Among 12 crystals that contain bromine, one with a minimum direct gap of 1.34 eV, within 0.10 eV, was sought. Candidates were calculated one after another with PBEsol in the unnamed plane-wave code. Each candidate's formation energy, as obtained in earlier calculations, is given in the following table.

```
candidate,structure,formation energy (eV/atom)
Cs2LiLaBr6,Fm-3m,-1.991
Rb2SeBr6,Fm-3m,-1.092
AlAuAsBr,Cc,-0.359
RbKAl2Br8,Cmmm,-1.373
CdBiBrO2,P2_1/m,-1.195
Ag5BrCl4,I4/mmm,-0.411
Cd2H2BrClO2,P3m1,-1.114
Ba5Br8Cl2,P4/n,-2.454
Cs2SiI5Br,I4mm,-1.109
K4Br3Cl,Im-3m,-1.834
Cu5BrCl4,I4/mmm,-0.237
Cs3RbI2Br2,R-3m,-1.786
```

The search drew on earlier results for crystals that contain bromine, in which a higher formation energy mostly coincided with a smaller minimum direct gap.

Candidate 1, Cs2LiLaBr6, gave a minimum direct gap of 3.95 eV. The result lay above the target. The next candidate, AlAuAsBr, had a higher formation energy (-0.359 eV/atom) and gave 1.37 eV. This crystal met the target, so the search stopped here.